We look for the pressure that gives SrCaHf2O6 (P4/mmm) a lattice parameter c of 4.0981 Å, to within 0.0040 Å. Each run is a MACE-MPA-0 calculation in MACE. Each run must use one of the listed settings. These are 0, 3, 6 and 12 GPa.

First try: 0 GPa. This gives 4.1210 Å. Our value is too high. Because pressure usually shortens the lattice parameters, the search moves toward 6 GPa. That run gives 4.0754 Å. By a straight line through the last two points, the target lies at about 3.0 GPa. The run at 3 GPa, the nearest setting, gives 4.0973 Å. The result matches 4.0981 Å within the tolerance. We stop here.

For reference, every run is listed below in sequence.

```
pressure (GPa)   c (Å)
0               4.1210
6               4.0754
3               4.0973
```